Our question concerns ScAlGa2N4 (P3m1): which biaxial strain in the (0001) plane yields a density of 4.48 g/cm³ within 0.01 g/cm³? We proceed by running PET-OMat-S calculations in UPET. Since calculations could be done at 0, +1.2, +2.4 and +3.6 % only, the question must be answered among these values.

The first run, at 0 %, gives 4.56 g/cm³. At present the result is too high. We know that stretching a crystal usually lowers its density, and this points towards +1.2 %. That setting gives 4.48 g/cm³. We stop here, since 4.48 g/cm³ at +1.2 % lies within the tolerance. This took two runs.